## Matching a wanted Debye temperature within crystals that contain germanium

There are 11 crystals that contain germanium to choose from. We want a Debye temperature of 521 K, with a tolerance of 9 K. UPET computes one candidate at a time with PET-OMat-S.

Each candidate's volume per atom was calculated before. The values are listed here.

```
candidate	structure	volume per atom (Å³)
Si3Ge2SnPb2C4	P1	17.73
PdIrGe2	P2_1/c	16.25
CaY2Ge2	P4/mbm	24.93
TiWGe2	Pmm2	15.90
Si7GeSnC3	Cm	15.51
NiRuSiGe	P2_1	13.03
CrCuGe2O6	R3	10.28
SiGePbC	R3m	20.45
Mn4Co2SiGe	P-4m2	11.48
Hf2Si3Ge	C2	16.68
HfCo4Ge6	I-42m	15.02
```

The choice rests on earlier results for crystals that contain germanium. There, a larger volume per atom mostly comes with a lower Debye temperature.

We start with CrCuGe2O6. The result is 569 K. The result lies above the target. So we move to a larger volume per atom. Mn4Co2SiGe, with 11.48 Å³, gives 526 K. This crystal meets the target of 521 K. The search stops here.